The aim is to find the biaxial strain in the (001) plane that gives Zn2SeS (P-4m2) a minimum direct gap of 1.956 eV, within 0.005 eV. This is worked out with a series of calculations using r2SCAN+rVV10 in VASP. These calculations start from structures that had already been relaxed with another method, PBE. Only -1, 0, +1 and +2 % are available as settings for the runs.

To begin with, a run at -1 % gives 1.980 eV. The opening run sat at one end of the range of settings, and its value was too high. With only one direction left to explore, we move to +1 %, which produces 1.956 eV. That is close enough, and the search ends.